# Tuning the band gap of BeO (wurtzite) through the share of Be replaced by Mg

The aim of this part of the work was to locate the share of Be replaced by Mg for which the band gap of BeO (wurtzite) equals 4.09 eV within a tolerance of 0.10 eV. The calculations were carried out with r2SCAN in VASP. Prior to these calculations, the crystal structures were relaxed with PBE. Since runs are possible only at 0, 25, 50, 75 and 100 %, the answer is restricted to these values.

The first calculation, at 75 %, gives 4.42 eV. The result lies above the target. Because one run alone does not indicate the direction of change, we carried out a second calculation at 50 %, which yields 5.03 eV. A straight line through the last two results reaches the target at about 89 %. The nearest available setting is 100 %, which gives 4.07 eV. This is close enough to the target of 4.09 eV to fall within the tolerance, which ended the search.